Suppose we need the maximum gap near the Fermi level of Y2O3 (P-3m1) to be 2.343 eV, to within 0.040 eV. At which share of O replaced by As does that happen? Calculations with PBEsol in the unnamed plane-wave code can tell us. Keep in mind that runs can only be done at the following settings: 0, 3.7, 5.56 and 11.11 %.

At 0 %, the first run comes out at 4.133 eV. The first run already used a setting at the end of the range, and its value came out too high. That leaves only the settings on one side of it, so the next run uses 3.7 %. It gives 2.691 eV. Since the last step helped but did not go far enough, we continue to 5.56 %, which yields 2.338 eV. Since this lies within the tolerance, no further runs are needed. By interpolating between the runs, we estimate that exactly 2.343 eV is reached at about 5.53 %.